Suppose we want the electron affinity of CrSiTe3 (single layer) to be 4.39 eV, within 0.01 eV. At which biaxial strain in its plane does this happen? We find out through calculations with HSE06, run in VASP. It is important to know that the atomic positions and cell shapes came from an earlier relaxation with PBE. Only 0, +1, +2 and +3 % are available as settings for the runs, and any answer must be chosen from among them.

The first run is made at 0 % and gives a value of 4.29 eV.

Since the first run sat at the edge of the available settings and its value was too low, all remaining candidates lie on one side. Of these, +2 % comes next, and it gives 4.39 eV. This is close enough to 4.39 eV to count as a match, so no further runs are needed. In total we made two runs.